Our aim is to tune the biaxial strain in the (0001) plane until the volume per atom of MgZnNF (P-6m2) equals 11.38 Å³ within 0.03 Å³, with every step computed using PBEsol in VASP 6.6.1. Runs can be made at -3, -2, -1 and 0 %, but not at values in between or beyond these.

The first run, at -2 %, gives 11.55 Å³. The result up to this point is too high. It is known that stretching a crystal usually gives it more volume, so the setting has to be shifted accordingly, and with -3 % the calculation gives 11.38 Å³. With this result inside the tolerance, the search stops, having taken two runs in total.